This entry searches 15 crystals that contain caesium for a minimum direct gap of 6.74 eV within 0.30 eV, calculating one candidate at a time by r2SCAN in GPAW. The structures used here had been relaxed beforehand with PBE, not with the method of the calculations themselves.

The table below gives the known mean atomic mass of all candidates.

| candidate | mean atomic mass (u) |
|---|---|
| CsHf2InO6 (P4/mmm) | 70.07 |
| Cs2PtI3Cl3 (R3m) | 105.33 |
| Cs2NaInF6 (Fm-3m) | 51.76 |
| Cs2NaInCl6 (Fm-3m) | 61.63 |
| CsPbI2Cl (Pmmm) | 125.87 |
| Cs2SnPbCl6 (P4/mmm) | 80.44 |
| CsI (rock salt) | 129.91 |
| CsRbGeF6 (F-43m) | 45.00 |
| Cs2SnPbI6 (P4/mmm) | 135.31 |
| Cs2NaBiF6 (Fm-3m) | 61.18 |
| CsRbSiF6 (F-43m) | 40.05 |
| CsTlBrCl (P4mm) | 113.16 |
| Cs4TlF5 (C2/m) | 83.10 |
| CsRbAu2 (P4/mmm) | 153.08 |
| Cs2NaYF6 (Fm-3m) | 49.17 |

Among crystals that contain caesium, a higher mean atomic mass has mostly gone with a smaller minimum direct gap in earlier results. I let this guide which candidate to try.

1. I start with CsHf2InO6 and obtain 0.89 eV.
2. To bring the value up I take CsRbSiF6, whose mean atomic mass of 40.05 u is lower. It yields 7.79 eV.
3. A linear estimate from the last two results places the target near a mean atomic mass of 44.62 u. The closest remaining candidate is CsRbGeF6 (45.00 u). It gives 6.79 eV.

This crystal fits 6.74 eV, and it ends the search after three runs.